For NbWMo2S8 (P-6m2), we seek the pressure at which the lattice parameter c comes to 24.18 Å within 0.03 Å, using r2SCAN+rVV10+SOC calculations in the unnamed code. Calculations are available only at 0, 0.5, 1 and 1.5 GPa, so the answer must be chosen from these settings.

The first run, at 0 GPa, gives 24.74 Å.

It is known that pressure usually shortens the lattice parameters. The present value is too high, so the search moves to 0.5 GPa and obtains 24.53 Å.

A linear estimate places the target at about 1.33 GPa. At 1.5 GPa, the nearest available setting, the result is 24.20 Å.

The target of 24.18 Å is thereby reached within the tolerance, after three runs in total.